**Searching crystals that contain silver for a specified density**

Which of 14 crystals that contain silver has a density of 15.6 g/cm³, within 0.4 g/cm³, is determined by calculating the density of one candidate at a time with PET-OMat-S in UPET.

The table below gives the known mean atomic mass of every candidate.

| candidate | structure | mean atomic mass (u) |
|---|---|---|
| Cu2AgSb | P-6m2 | 89.2 |
| CoCuAg2 | R3m | 84.6 |
| Ag2IBr | P4/mmm | 105.6 |
| K3CrAgSeO8 | P3m1 | 34.6 |
| MgCd2Ag | Heusler | 89.2 |
| YAgTe2 | P-42_1m | 113.0 |
| La2CuAgSi2 | P-6m2 | 84.2 |
| Ag4PtIr3 | P-6m2 | 150.4 |
| Al3NiAg | P3m1 | 49.5 |
| AgIrW2 | Pmm2 | 166.9 |
| TiAgPt2 | P4/mmm | 136.5 |
| Cu2AgIr | Pmm2 | 106.8 |
| Al3In3Co2Ag2 | Pm | 75.9 |
| TiAg | P4/nmm | 77.9 |

Among crystals that contain silver, a higher mean atomic mass has in earlier results mostly gone with a higher density, and the choice is made accordingly.

CoCuAg2 is calculated first. Its density is 9.5 g/cm³. The result is too low. The next candidate therefore has a higher mean atomic mass: TiAgPt2, at 136.5 u, which gives 14.2 g/cm³. From the last two results, a linear estimate locates the target at a mean atomic mass of about 152.0 u. Ag4PtIr3, at 150.4 u, is the closest candidate left and gives 15.6 g/cm³. This lies within the tolerance, which identifies this crystal as the one sought.